Calculations with PBEsol in Elk are used to determine the biaxial strain in the (0001) plane at which LiAlO2 (R-3m) attains a minimum direct gap of 6.0 eV, to within 0.1 eV. Before these calculations were made, the structures had been relaxed with a different method, PBE. Only the settings -1, 0, +1 and +2 % are open to calculation, which means that the value in question has to be located within this fixed set.

Starting at 0 %, one obtains 6.2 eV. As the result is too high and one run is not enough to tell the direction, we try -1 % next, which gives 6.4 eV.

Taking the last two results as lying on a straight line gives an estimate of about +1.0 % for the target. The closest setting available is +1 %, where the calculation gives 6.0 eV. This meets the target 6.0 eV within the tolerance, which concludes the search after three runs.